### Searching among crystals of three elements for a chosen formation energy

The task is to pick, from 13 crystals of three elements, a crystal with a formation energy of -1.15 eV/atom within 0.07 eV/atom. We calculate the formation energy with r2SCAN in the unnamed code, one candidate at a time.

The following table gives the known mean atomic mass for every candidate.

```
candidate                  mean atomic mass (u)
NiAsO4 (I4_1md)                           32.94
NbAl6W (P4/mmm)                           54.83
TaNb2C3 (Immm)                            67.13
ZnCu2O4 (I4_1/a)                          36.64
Ag3PS4 (I-42m)                            60.35
Be4CdTe5 (I-4m2)                          78.65
CaGeO3 (cubic perovskite)                 32.14
NiPd2Si6 (I4/mmm)                         48.89
TaPt2Mo5 (P-4m2)                         131.36
Ge2SnN4 (Pm)                              45.71
MgZn2O3 (Imm2)                            33.84
Nb2NiSi2 (Immm)                           60.14
W3MoN4 (Pmn2_1)                           87.94
```

The choice is guided by a trend seen in earlier results for crystals of three elements: a higher mean atomic mass mostly comes with a higher formation energy. Starting with Ge2SnN4, we obtain 0.04 eV/atom. Since the result is too high, we move to CaGeO3, whose mean atomic mass of 32.14 u is lower. Its result is -2.42 eV/atom. A straight line through the last two results puts the target at a mean atomic mass of about 39.15 u. Of the remaining candidates, ZnCu2O4 comes nearest with 36.64 u, and it gives -0.86 eV/atom. Being above the target, this points to a lower mean atomic mass, so we try NiAsO4 at 32.94 u. It yields -1.18 eV/atom. The result agrees with -1.15 eV/atom within the tolerance, so this is the crystal that was sought.